Matching a target band gap within a set of crystals of space group R3

To find a crystal with a band gap of 2.3 eV (tolerance 0.2 eV) among 13 crystals of space group R3, we calculated candidates individually with LAK in VASP. Earlier calculations provide the volume per atom for every candidate, as given below.

| candidate | volume per atom (Å³) |
|---|---|
| BaSrScNbO6 | 14.082 |
| Li2GeTeO6 | 9.527 |
| Y2GaInO6 | 13.152 |
| TaWMoN3 | 10.610 |
| Ru4SiPb3 | 18.637 |
| TaWMoP3 | 15.160 |
| BaSrScBiO6 | 14.736 |
| Al2GaInSe6 | 22.698 |
| ScAlGaInO6 | 10.684 |
| TaWMoAs3 | 16.945 |
| Sc2AlGaO6 | 10.594 |
| Mg2TiGeO6 | 10.134 |
| Co8Si3Ge5 | 11.772 |

The choice of the next candidate was based on earlier results for crystals of space group R3, in which a larger volume per atom mostly accompanies a smaller band gap.

1. Starting with Sc2AlGaO6, we obtain a band gap of 5.0 eV.
2. Next, TaWMoAs3 was chosen for its larger volume per atom of 16.945 Å³, since the previous value was too high. It yields 0.0 eV.
3. From the last two results, a straight line meets the target at a volume per atom of roughly 14.024 Å³. Among those left, BaSrScNbO6 is nearest with 14.082 Å³, and its result is 3.4 eV.
4. Assuming a linear relation between the last two points, the target corresponds to a volume per atom of roughly 15.008 Å³. Among the candidates left, TaWMoP3 is closest at 15.160 Å³, and it yields 0.0 eV.
5. Following the linear estimate of about 14.431 Å³ for the volume per atom, the next candidate was BaSrScBiO6 (14.736 Å³), which yields 2.3 eV.

Accordingly, this is the crystal being sought, found after five runs.